Screening crystals of space group C2 for a target band gap

Which of the 9 crystals of space group C2 reaches a band gap of 0.445 eV, within 0.100 eV? To answer this, PW91 calculations in VASP are run for one candidate at a time. All calculations start from structures previously relaxed with PBEsol. Known in advance, the mean atomic mass of the candidates is shown below.

| candidate | mean atomic mass (u) |
|---|---|
| InTlTe5 | 136.74 |
| Na4TiSnO6 | 29.54 |
| SiGeSn2O8 | 38.84 |
| Na8TiSn3O12 | 32.50 |
| Na8Ti3SnO12 | 26.59 |
| TaNb3P4 | 72.95 |
| Al3In4As7 | 76.05 |
| LiAgP2S6 | 36.91 |
| Ga3In4As7 | 85.21 |

In earlier results for crystals of space group C2, the band gap is mostly smaller where the mean atomic mass is higher. This is used to choose the next candidate. The search opens with Na4TiSnO6, which gives 3.048 eV. Too high. Next comes Ga3In4As7, whose mean atomic mass is higher, at 85.21 u, and its result is 0.000 eV. From a linear estimate through the last two results, the target lies near a mean atomic mass of 77.08 u. The closest remaining candidate is Al3In4As7, at 76.05 u, which gives 0.594 eV. Here the screening comes to an end with no hit. The rule behind the search, together with the results so far, calls for a mean atomic mass between 76.05 u and 85.21 u, and the list of untried candidates holds none in that range. With 0.594 eV, the value for Al3In4As7 was the closest.